Here 12 crystals that contain chlorine are searched for a maximum zone-centre phonon frequency without LO shift of 182.1 cm⁻¹, within 10.0 cm⁻¹, with one candidate at a time calculated by PET-OMAD-S in UPET. The volume per atom of each candidate is known from earlier calculations and is listed below.

```
candidate             volume per atom (Å³)
Li5BrCl4 (I4/mmm)                   17.029
SrTaP2Cl (Ima2)                     22.682
Cs2Tl2BrCl5 (I4mm)                  34.501
K2Na3Cl5 (I4/mmm)                   25.739
Sc3Si2Cl (P-3m1)                    19.669
Ba5Br8Cl2 (P4/n)                    34.053
Tl2Ge2Br3Cl3 (P-4m2)                29.100
SrClF (P4/nmm)                      19.221
CsKLaAgCl6 (F-43m)                  31.603
CsKNaYCl6 (F-43m)                   29.765
LaCl3 (P6_3/m)                      27.311
Ag4BN2Cl (P4/mmm)                   15.407
```

For crystals that contain chlorine, earlier results indicate that the maximum zone-centre phonon frequency without LO shift is mostly lower where the volume per atom is larger. The search uses this as a guide.

The first candidate is CsKLaAgCl6, and its maximum zone-centre phonon frequency without LO shift comes out as 293.2 cm⁻¹.

That is too high, so a crystal with a larger volume per atom comes next: Ba5Br8Cl2, whose volume per atom is 34.053 Å³. It gives 177.8 cm⁻¹.

Since this is within the tolerance of the target value, this crystal is the one that was looked for, found after two runs.